### Finding the right strain along [010] under uniaxial stress for a chosen mean nearest-neighbour distance in SiGe7 (Amm2)

The goal is a mean nearest-neighbour distance of 2.4435 Å for SiGe7 (Amm2), give or take 0.0009 Å. The question is what strain along [010] under uniaxial stress gets there. We use r2SCAN calculations in GPAW to find out. Runs were possible at a fixed set of settings only. These were -1, 0, +1 and +2 %.

The search begins at 0 %, with a result of 2.4328 Å.

The current value is too low. Here the physics helps, since stretching a crystal usually moves its atoms apart. The next setting is therefore +2 %. It gives 2.4429 Å.

The value is within the tolerance. No further runs are needed.